We look for a crystal among 11 single layers whose electron affinity is 4.336 eV, to within 0.060 eV. Candidates are calculated one by one with PBE0@PBE in GPAW 26.7.0. The structures used here are not relaxed with the same method. They were relaxed earlier with PBE+D3(BJ).

For each candidate, the band gap from earlier calculations is as follows.

```
candidate  band gap (eV)
ZrHf2Se6            1.94
HfPtS4              2.14
HfNCl               4.04
CdMoTeO6            5.46
ZnCdCl4             6.22
HfS2                2.80
InSe                3.01
MoSe2               2.80
InS                 3.41
InTe                2.87
NbS2Cl2             3.28
```

Among single layers, a larger band gap has mostly gone with a smaller electron affinity in earlier results. We use this to pick the next candidate.

First we calculate MoSe2, which gives 3.046 eV.

Since the value falls short of the target, ZrHf2Se6 was taken next because of its smaller band gap of 1.94 eV. The result is 4.303 eV.

This crystal meets the target of 4.336 eV, and the search stops after two runs.